# Searching crystals of three elements for a chosen density

The task is to find which of 10 crystals of three elements comes to a density of 7.92 g/cm³, allowing 0.20 g/cm³. The candidates are calculated with SevenNet-l3i5 in SevenNet, one at a time.

Each candidate's mean atomic mass is known in advance and appears in the table below.

```
candidate        mean atomic mass (u)
CaBrCl (Cmmm)                      52
Si6SnC (R3m)                       37
NaCuO2 (P4/mmm)                    30
Ga2CdSe4 (I-4)                     81
ScBiO3 (P3m1)                      60
Nb2CN (R-3m)                       53
LiBiO3 (R3c)                       53
Fe2TeSe (P-6m2)                    80
PdIrGe (P-62m)                    124
CuBiO3 (R-3c)                      64
```

Previous results for crystals of three elements indicate that the density is mostly higher where the mean atomic mass is higher. This relation guided the search.

The first calculation is for CuBiO3 and gives 7.64 g/cm³. This is too low, so the next candidate has a higher mean atomic mass: Fe2TeSe, with 80 u. It gives 7.82 g/cm³. This result is close enough to the target of 7.92 g/cm³, so the search ends with this crystal after two runs.